# Finding the biaxial strain in the (0001) plane that gives BN (wurtzite) a target density

We looked for the biaxial strain in the (0001) plane that brings the density of BN (wurtzite) to 3.394 g/cm³ (tolerance 0.009 g/cm³), calculating with PBE in the unnamed plane-wave code. Calculations can only be run at the following settings: 0, +1, +2 and +3 %.

At 0 % the result is 3.452 g/cm³.

Because stretching a crystal usually lowers its density, a result that is too high calls for a move towards +2 %. That run gives 3.326 g/cm³.

From the last two runs, a linear estimate gives roughly +0.9 %. The run at +1 %, the closest available, yields 3.388 g/cm³.

This is close enough to 3.394 g/cm³, and the search ends after three runs.